**Finding the right share of I replaced by H for the maximum zone-centre vibration frequency of NaI (rock salt)**

You wanted to know what share of I replaced by H brings the maximum zone-centre vibration frequency of NaI (rock salt) to 493 cm⁻¹, give or take 40 cm⁻¹. I ran PBEsol calculations in VASP to find out. The set-up only allows runs at 0, 25, 50, 75 and 100 %, so I can't check any intermediate values.

At 100 %, the starting point, the result was 840 cm⁻¹. The first run used a setting at one end of the range, and its result was too high. That leaves only the settings on one side, so I tried 75 % next, which gave 511 cm⁻¹. That falls within the tolerance, so no further runs were needed.